The task is to find, among 14 crystals that contain zinc, a crystal with a mean nearest-neighbour distance of 1.80 Å, to within 0.04 Å. Each candidate is calculated separately with PBEsol in VASP. For guidance we use the mean atomic mass, which is known for all candidates:

```json
[
  {"candidate": "Hf3Zn2Au", "structure": "P-3m1", "mean atomic mass (u)": 144},
  {"candidate": "MgZn7Se8", "structure": "Pm", "mean atomic mass (u)": 70},
  {"candidate": "ZnAl2O4", "structure": "I4/mmm", "mean atomic mass (u)": 26},
  {"candidate": "BaZn2Si2", "structure": "I4/mmm", "mean atomic mass (u)": 65},
  {"candidate": "Zn2PI", "structure": "P-6m2", "mean atomic mass (u)": 72},
  {"candidate": "Zn3Sn", "structure": "Cu3Au type", "mean atomic mass (u)": 79},
  {"candidate": "Mg3ZnCd2Te6", "structure": "P31m", "mean atomic mass (u)": 94},
  {"candidate": "Zn4SeS3", "structure": "Pm", "mean atomic mass (u)": 55},
  {"candidate": "Zn4Te3Se", "structure": "P-4m2", "mean atomic mass (u)": 90},
  {"candidate": "Zn2Al2CdO6", "structure": "R3m", "mean atomic mass (u)": 36},
  {"candidate": "LaZnPd2", "structure": "P6_3/mmc", "mean atomic mass (u)": 104},
  {"candidate": "La2ZnNiSb4", "structure": "P-4m2", "mean atomic mass (u)": 111},
  {"candidate": "ZnCd3Hg4Te8", "structure": "Cm", "mean atomic mass (u)": 139},
  {"candidate": "ZnAlInO4", "structure": "Imma", "mean atomic mass (u)": 39}
]
```

Earlier results for crystals that contain zinc show that those with a higher mean atomic mass mostly have a larger mean nearest-neighbour distance. This guides the choice of the next candidate.

For ZnAlInO4, the first candidate, the calculation gives 1.97 Å.

The result exceeds the target. We pick a crystal with a lower mean atomic mass, ZnAl2O4 at 26 u, and obtain 1.78 Å.

With this result the target of 1.80 Å is met, and the search among the crystals is complete.